Screening crystals of four elements for a specified band gap

We look among 14 crystals of four elements for one whose band gap equals 7.002 eV to within 0.200 eV. Each candidate in turn receives an r2SCAN calculation in VASP. Before these calculations, we relax the crystal structures with PBEsol.

Each candidate comes with a known mean atomic mass, listed here.

\begin{tabular}{lr}
\hline
candidate & mean atomic mass (u) \\
\hline
Na2LiScF6 (Fm-3m) & 21.19 \\
DyZnPO (R-3m) & 68.71 \\
Zr2VCN2 (Imm2) & 45.57 \\
NaInW2O8 (P2) & 52.79 \\
HfSi5Ge3C3 (P3m1) & 47.74 \\
BaSrMg4Sb4 (C2/m) & 80.92 \\
MgAlGaO4 (Imma) & 26.43 \\
SrCaTi2O6 (Fm-3m) & 31.94 \\
Sr2MnBiO6 (Fm-3m) & 53.52 \\
GaTlTeSe (P4mm) & 120.17 \\
GaInCdSe4 (I-4) & 87.55 \\
KScZr2O6 (P4/mmm) & 36.25 \\
Al2Ga3Bi2As3 (R3m) & 90.59 \\
ScGa2InO6 (R3) & 39.52 \\
\hline
\end{tabular}

The choice of the next candidate follows a trend seen in earlier results for crystals of four elements: a higher mean atomic mass mostly comes with a smaller band gap. The search starts with ScGa2InO6. Its band gap is 3.512 eV. We are below the target and move to Na2LiScF6, whose mean atomic mass of 21.19 u is lower. This gives 7.133 eV. With this crystal the search reaches its goal. It takes two runs in all.